Goal: a work function of 2.4 eV, within 0.1 eV. Candidates: 13 films that contain oxygen. Method: PBEsol in the unnamed plane-wave code, one candidate per run. Earlier calculations give the mean nearest-neighbour distance of each candidate:

| candidate | crystal structure | film | mean nearest-neighbour distance (Å) |
|---|---|---|---|
| Mo3S2O4(111) | – | 8 Å, S at the surface | 2.1606 |
| Na2LiNi3O6(001) | P-1 | 12.4 Å | 1.9518 |
| LiOsO3(11-20) | R-3c | 10.2 Å | 1.8671 |
| CrAg2O2(10-10) | P-3m1 | 10.1 Å | 2.0358 |
| TaMoO4(100) | Cmmm | 3.5 Å | 1.9525 |
| Ti3Ir3Se2O10(100) | – | 10 Å, Se at the surface | 2.0156 |
| Y2BiO2(101) | I4/mmm | 3.7 Å | 2.3292 |
| Bi2SeO2(100) | I4/mmm | 5.8 Å | 2.3876 |
| Ca2CuO3(100) | Immm | 8.1 Å | 1.9908 |
| LaInO(100) | P4/nmm | 10.1 Å | 2.5003 |
| Ba2CuO3(100) | Immm | 7.5 Å | 2.1038 |
| TaNb2WO8(010) | Cmm2 | 3.5 Å | 1.9530 |
| RuO3(11-20) | P6_322 | 7.1 Å | 1.7902 |

Among films that contain oxygen, earlier results link mean nearest-neighbour distance and work function: those with a larger mean nearest-neighbour distance mostly have a smaller work function. This helps us pick.

We calculate RuO3(11-20) first. It gives 6.6 eV. Above the target. Next candidate: Y2BiO2(101), with a larger mean nearest-neighbour distance of 2.3292 Å. Result: 3.5 eV. This is too high. So the next crystal should have a larger mean nearest-neighbour distance. We take LaInO(100), with mean nearest-neighbour distance 2.5003 Å. It gives 2.4 eV. This crystal meets the target of 2.4 eV. The search ends after three runs.